We searched for the share of Os replaced by Ru that gave AlOs (CsCl type) a Debye temperature of 460.70 K, within 4.00 K. The calculations used PET-OMAD-S in UPET. Runs were possible only at 0, 25, 50, 75 and 100 %.

First we tried 25 %. That gave 418.80 K. The result fell short. We needed a second point, so we ran at 0 %. The value was 404.50 K. A straight line through the last two runs reached the target at about 98 %. The nearest available setting was 100 %. It gave 492.37 K. Fitting a straight line to the last two points gave about 64 %. At 75 %, the nearest available setting, the value was 462.19 K. The result was close enough to the target of 460.70 K. The search ended after four runs.